At which strain along [0001] under uniaxial stress does the density of MgAlAu2 (P6_3/mmc) come to 10.203 g/cm³, within 0.009 g/cm³? This was answered with MACE-MPA-0 calculations in MACE 0.3.16. Runs were possible only at -3, -2, -1 and 0 %.

A first calculation at 0 % returned 10.135 g/cm³. It is known that stretching a crystal usually lowers its density. Because the current value was too low, -2 % was chosen next. It gave 10.219 g/cm³. With the target between the values at -2 % and 0 %, the next setting was -1 %. It returned 10.176 g/cm³. No setting met the tolerance. The target of 10.203 g/cm³ lay between the results for -2 % and -1 %, two neighbouring settings, but neither result came within the tolerance. The closest was -2 %, at 10.219 g/cm³. A linear interpolation between the two results reached the target at about -1.6 %.